Runs with r2SCAN+rVV10 in the unnamed plane-wave code are made on 11 crystals of four elements, one candidate at a time, to find one with a volume per atom of 24.0 Å³ to within 0.5 Å³. The mean atomic mass of every candidate is already known and is listed below.

| candidate | mean atomic mass (u) |
|---|---|
| ScNb2VB4 (Amm2) | 40.6 |
| YSc2In2N5 (Imm2) | 47.8 |
| Sr2HfSnO6 (P4/mmm) | 56.8 |
| Ba2ZrSnO6 (Fm-3m) | 58.1 |
| Mg2Zn4Se5S (P3m1) | 61.4 |
| Hf2TeSe2S (P3m1) | 112.4 |
| ScAlSb2O6 (R3m) | 41.1 |
| Sr2HfSnO6 (Fm-3m) | 56.8 |
| ZnPdRuPb (P4mm) | 120.0 |
| Cs3TlSn2Cl12 (P-4m2) | 70.3 |
| Sr2ZrTiO6 (I4/m) | 41.0 |

Among crystals of four elements, a higher mean atomic mass has mostly gone with a larger volume per atom in earlier results. The search uses this as a guide. First up is ScAlSb2O6, which gives 12.8 Å³. As the result is below the target, the next candidate should have a higher mean atomic mass. Cs3TlSn2Cl12, at 70.3 u, comes out at 29.3 Å³. On a straight line through the last two results, the target would lie at a mean atomic mass of roughly 60.9 u. Among the remaining candidates Mg2Zn4Se5S comes closest, with 61.4 u. It gives 23.0 Å³. No match found over three runs. The search rule, taken with the results to date, points to a mean atomic mass between 61.4 u and 70.3 u for the crystal we are after. None of the candidates not yet tried lies in that interval. The closest was Mg2Zn4Se5S, at 23.0 Å³.